### Searching crystals that contain sulfur for a given formation energy

We have 15 crystals that contain sulfur, and we want the one whose formation energy comes to -0.57 eV/atom, give or take 0.04 eV/atom. Each candidate gets its own PBE+D3(BJ) calculation in the unnamed code.

The table below lists the volume per atom for each candidate, taken from earlier calculations.

| candidate | structure | volume per atom (Å³) |
|---|---|---|
| HfMoS4 | P-6m2 | 19.2 |
| TiSnSe3S | Pm | 22.9 |
| GeSnSe2S2 | P2_1/m | 22.4 |
| Sn4Se3S5 | Cm | 23.7 |
| TaMo2SnSe4S4 | P3m1 | 20.0 |
| Zn3In2S6 | P3m1 | 21.3 |
| Mo2TeSeS2 | P3m1 | 19.5 |
| Ge3SnS8 | I-42m | 22.9 |
| ZrVS4 | P-3m1 | 19.0 |
| Nb3W5Se8S8 | P1 | 19.1 |
| ZrHf3Se3S5 | Cm | 22.8 |
| SnSeS | P6_3mc | 22.9 |
| W3MoS4O4 | Cm | 14.7 |
| TiPtSe3S | P3m1 | 20.2 |
| VSn4S10 | C2/m | 21.5 |

Earlier results give a useful rule for crystals that contain sulfur: where the volume per atom is larger, the formation energy is mostly higher as well. We let this guide the choice.

1. Our first choice is TiPtSe3S, and we get -0.79 eV/atom.
2. As the result falls short of the target, VSn4S10, with a larger volume per atom of 21.5 Å³, is calculated next and gives -0.57 eV/atom.

That matches the target of -0.57 eV/atom, and we can stop after two runs.